**Finding the share of P replaced by As that gives SiP2O7 (P2_1/c) a chosen transverse speed of sound**

For SiP2O7 (P2_1/c), the question is which share of P replaced by As gives a transverse speed of sound of 4.0 km/s within 0.1 km/s. It is answered with MACE-MPA-0 calculations, run in MACE. The choice is limited to 25, 50, 75 and 100 %, since these are the only settings at which runs can be made.

The first run, at 50 %, gives 4.6 km/s. This is too high. With only one run, the direction is not yet known, so a second run is made at 100 %. It gives 4.0 km/s. This is within the tolerance of the target, so the search ends after two runs.